**Finding the pressure that gives Ta (bcc) a target lattice parameter a**

For Ta (bcc), find the pressure that gives a lattice parameter a of 3.2699 Å, to within 0.0030 Å. You compute each setting with PBE in CP2K. Only the settings 0, 4, 8 and 12 GPa are available for runs.

The first run, at 0 GPa, gives 3.3128 Å. So far the result is too high. We know that pressure usually shortens the lattice parameters. This tells us which side to search, and the next run uses 4 GPa, which gives 3.2906 Å. A straight line through the last two runs reaches the target at about 7.7 GPa. The nearest available setting is 8 GPa, which gives 3.2700 Å. That meets the target within the tolerance. The search ends here, after three runs.